### Screening of crystals of space group Cmmm that contain oxygen for Debye temperature

The search seeks, among 9 crystals of space group Cmmm that contain oxygen, one with a Debye temperature of 625.1 K to within 7.0 K, calculating each candidate in turn with SevenNet-0+D3(BJ) in SevenNet. Known values of mean atomic mass for the candidates are as follows.

| candidate | mean atomic mass (u) |
|---|---|
| Sr2I2O | 89.01 |
| HfGeO4 | 52.52 |
| La2LuTaO7 | 67.79 |
| SrZr2PbO6 | 57.33 |
| KTaO3 | 53.61 |
| BaSrHf2O6 | 67.79 |
| ZrGeO4 | 37.98 |
| SrCaZr2O6 | 40.61 |
| La2YTaO7 | 59.97 |

The choice is guided by earlier results for crystals of space group Cmmm that contain oxygen, in which the Debye temperature is mostly lower where the mean atomic mass is higher.

The first calculation, of SrCaZr2O6, yields 581.3 K.

Too low, so the search turns to a lower mean atomic mass, choosing ZrGeO4 (37.98 u), which gives 620.8 K.

This meets the target of 625.1 K within the tolerance, so the crystal is the one looked for.